### Selecting a crystal from crystals that contain silicon by its density

The task is to identify, among 13 crystals that contain silicon, a crystal whose density equals 6.541 g/cm³ within 0.200 g/cm³. Calculations are performed with PBE in VASP 6.6.1 for one candidate at a time.

The following table lists the mean atomic mass of each candidate, which is already known.

```
candidate         mean atomic mass (u)
Si3P (P4/mmm)                    28.81
SiSn2 (P6/mmm)                   88.50
SiBi (rock salt)                118.53
TiSi2 (P-6m2)                    34.68
Ca2SiS6 (Fm-3m)                  33.40
Ta2Si2O (P4mm)                   86.81
Cu4Si3 (P-43m)                   48.35
Si2Ge3 (P3m1)                    54.81
SiC (P3_221)                     20.05
LiSi2 (P6_3/mmc)                 21.04
Si2B (Cmmm)                      22.33
TiMoSi6 (Amm2)                   39.04
Si3Bi2TeSe2 (Cm)                 98.47
```

In earlier results for crystals that contain silicon, those with a higher mean atomic mass have mostly shown a higher density too, and the selection of candidates relies on this.

The first candidate is SiSn2, for which the density comes out as 6.050 g/cm³. Because the last result is too low, we move to Si3Bi2TeSe2, whose mean atomic mass of 98.47 u is higher. The calculation yields 6.471 g/cm³. This lies within the tolerance around the target of 6.541 g/cm³, so this crystal is the one sought, found after two runs.